The goal is a surface energy of 0.38 J/m², within 0.05 J/m². There are 12 films with (110) faces to choose from, and each is calculated with PBE in GPAW 26.7.0 only when needed.

Known from earlier calculations, the mean nearest-neighbour distance of each candidate is given in the following table.

| candidate | crystal structure | film | mean nearest-neighbour distance (Å) |
|---|---|---|---|
| Sc2InN3(110) | I4/mmm | 4.6 Å | 2.17 |
| ZnS(110) | zinc blende | 5.8 Å | 2.30 |
| Li3Hg(110) | Fm-3m | 6.9 Å | 2.76 |
| AgAu(110) | P4/mmm | 10.3 Å | 2.90 |
| GaCuTe2(110) | I-42d | 6.5 Å | 2.57 |
| HfWTe8(110) | P422 | 14.0 Å | 2.83 |
| LaIr2As2(110) | P4/nmm | 4.3 Å | 2.50 |
| KCl(110) | rock salt | 20.3 Å | 3.14 |
| HfC(110) | zinc blende | 14.3 Å | 2.15 |
| LuInAu2(110) | Heusler | 7.4 Å | 2.98 |
| HfTaC2(110) | P4/mmm | 6.8 Å | 2.22 |
| LiCdAg2(110) | Heusler | 11.7 Å | 2.82 |

Earlier results for films with (110) faces show that those with a larger mean nearest-neighbour distance mostly have a lower surface energy, and this guides the choice.

The search begins with Sc2InN3(110), whose surface energy is 0.95 J/m². Since the result is too high, we pick a crystal with a larger mean nearest-neighbour distance, namely GaCuTe2(110) (2.57 Å), and get 0.29 J/m². From a linear estimate based on the last two results, the target lies near a mean nearest-neighbour distance of 2.52 Å. We take LaIr2As2(110) (2.50 Å) and get 0.84 J/m². After three runs, the search stops without a match. The results so far and the rule behind the search say that the wanted crystal should have a mean nearest-neighbour distance between 2.50 Å and 2.57 Å. None of the untried candidates falls in that range. The closest result was that of GaCuTe2(110), with 0.29 J/m².